### Tuning the in-plane stress of Al2Ga5InSe8 (P3m1) by biaxial strain in the (0001) plane

The aim here is to find the biaxial strain in the (0001) plane at which Al2Ga5InSe8 (P3m1) has an in-plane stress of 2.8 GPa, to within 0.3 GPa. The runs were done with PBE+D3(BJ) in GPAW. Calculations are available only at the following settings: -3, -1.5, +1.5 and +3 %.

The search begins at -1.5 %, which gives -1.7 GPa. The value so far is too low. Since more stretching needs more tensile stress, the next setting to try is +3 %, which gives 2.8 GPa. This is within the tolerance of the target, so the search stops here after two runs.